**Determination of the pressure at which RbCl (rock salt) attains a target lattice parameter a**

The question addressed here was at which pressure the lattice parameter a of RbCl (rock salt) would equal 6.51 Å to within 0.01 Å. It was answered with PET-OMat-S calculations in UPET. The grid of settings comprised 0, 0.5, 1 and 1.5 GPa only.

The search began at 0 GPa, where the value was 6.70 Å. The run so far had given a value that was too high. The next setting, 0.5 GPa, was taken on the side indicated because pressure usually shortens the lattice parameters. It yielded 6.63 Å. The straight line through the previous two runs crossed the target at about 1.36 GPa. At 1.5 GPa, the setting nearest to this, the value was 6.51 Å. With this result inside the tolerance, the search ended.